We have 11 crystals that contain niobium and want one with a longitudinal speed of sound of 7.603 km/s, allowing 0.100 km/s. Calculations with PBEsol in the unnamed plane-wave code are made for one candidate at a time.

Below is the volume per atom of each candidate, taken from earlier calculations.

| candidate | structure | volume per atom (Å³) |
|---|---|---|
| Ti3NbN4 | Pmmm | 9.620 |
| Nb2MoCN2 | P-6m2 | 10.571 |
| TaNbRuW | F-43m | 15.837 |
| HfTaNbC3 | Imm2 | 11.341 |
| NbRu2 | I4/mmm | 14.862 |
| Nb3WO8 | C2/m | 11.474 |
| NbMo2N3 | I4/mmm | 10.272 |
| HfNb2WN4 | P-6m2 | 10.528 |
| Ta2NbWMo2 | Cmm2 | 16.385 |
| NbPdSi | P-62m | 14.865 |
| TiNbSi | P-62m | 15.525 |

To choose the next candidate, we use a trend seen in earlier results for crystals that contain niobium: where the volume per atom is larger, the longitudinal speed of sound is mostly lower.

Our first candidate, Ta2NbWMo2, has a longitudinal speed of sound of 5.033 km/s. We fall short of the target, so the next candidate is HfTaNbC3, with a smaller volume per atom of 11.341 Å³. Its result is 7.093 km/s. The last two results, joined by a straight line, reach the target at a volume per atom of roughly 10.092 Å³. NbMo2N3, with 10.272 Å³, is the nearest candidate left, and its result is 7.632 km/s. This crystal meets the requirement, which completes the search.